Selecting a crystal by electron affinity among films that contain aluminium

Here, 10 films that contain aluminium are candidates, and the task is to find one whose electron affinity is 4.48 eV, within 0.09 eV. Electron affinity is calculated for each in turn with revPBE+D3(BJ) in CP2K 2026.2. Structures used here come from an earlier relaxation with PBEsol. Values of the band gap from earlier calculations are collected below for all candidates.

| candidate | crystal structure | film | band gap (eV) |
|---|---|---|---|
| Al2Ga2InAs5(100) | I-4m2 | 4.1 Å | 1.452 |
| GaAlP2(010) | Pmc2_1 | 13.3 Å | 1.724 |
| AlInBAs3(100) | Imm2 | 3.8 Å | 0.609 |
| Al2O3(0001) | R-3c | 10.8 Å | 4.995 |
| Al5SbAs4(11-20) | R3m | 4.1 Å | 1.847 |
| AlCuTe2(11-20) | P3m1 | 6.4 Å | 0.234 |
| AlIn4Sb2P3(010) | Cm | 6.4 Å | 0.547 |
| GaAlAs2(11-20) | R3m | 6.0 Å | 0.281 |
| AlGaSbP(11-20) | R3m | 8.2 Å | 0.981 |
| La2AlGaO6(100) | I4/m | 10.8 Å | 3.412 |

For films that contain aluminium, earlier results indicate that the electron affinity is mostly smaller where the band gap is larger, which informs the choice of candidate. The first candidate is Al2Ga2InAs5(100), with an electron affinity of 3.52 eV. GaAlAs2(11-20) follows, as its band gap of 0.281 eV is smaller and the last result was too low. The result is 4.83 eV. Using a straight line through the last two results, the target band gap is about 0.594 eV. Among the remaining candidates AlInBAs3(100) is closest, at 0.609 eV, and yields 3.83 eV. From a linear estimate through the last two results, the target lies near a band gap of 0.396 eV. The closest remaining candidate is AlIn4Sb2P3(010), at 0.547 eV, giving 4.43 eV. That value lies within the tolerance, and the search among crystals ends here after four runs.